**Finding a crystal with a chosen electron affinity among films with (10-10) faces**

The task is to find, among 10 films with (10-10) faces, a crystal with an electron affinity of 3.9 eV, to within 0.1 eV. Each candidate is calculated separately with HSE06@PBE in GPAW 26.7.0. A different method, PBE, was used to relax the structures first.

Before we begin, it helps to see what is known. Earlier calculations give the following band gaps for the candidates.

| candidate | crystal structure | film | band gap (eV) |
|---|---|---|---|
| Li4ICl3(10-10) | – | 14 Å, I at the surface | 4.34 |
| CsInI2(10-10) | P-3m1 | 9.0 Å | 3.24 |
| Pb6SeS5(10-10) | P-3m1 | 3.7 Å | 1.56 |
| GaP(10-10) | wurtzite | 13.4 Å | 2.07 |
| ZnSe(10-10) | wurtzite | 14.0 Å | 2.47 |
| SiGe(10-10) | R-3m | 3.4 Å, H-capped | 3.07 |
| In2AsN(10-10) | – | 8 Å, N at the surface | 0.58 |
| Mg6Te2SeS3(10-10) | P31m | 19.2 Å | 3.14 |
| GaIn5P6(10-10) | P31m | 18.7 Å | 1.60 |
| MgCdSe2(10-10) | P6_3mc | 3.7 Å | 3.06 |

We can make use of earlier results for films with (10-10) faces. In those, the band gap and the electron affinity mostly move in opposite directions, so a larger band gap points to a smaller electron affinity. We begin with GaP(10-10). Its electron affinity comes out as 3.6 eV. The result falls short of the target. So we look for a smaller band gap and take GaIn5P6(10-10), with 1.60 eV. Its result is 3.9 eV. That value is near enough to the target, and we stop here with this crystal.